The target is a strain normal to the plane of -0.165 % for GeSiC2 (R3m), with a tolerance of 0.040 %. We vary the biaxial strain in the (11-20) plane and compute each setting with PET-OMAD-S in UPET 0.3.1. The setup permits runs at -1, -0.5, +0.5 and +1 %. No intermediate or further settings enter the calculation.

We begin with a run at +1 %. It gives -0.331 %. So far the value is too low. We know that a crystal that is stretched in a plane usually gets thinner across it. The next run therefore uses +0.5 % and returns -0.169 %. This lies within the tolerance, and the search ends after two runs.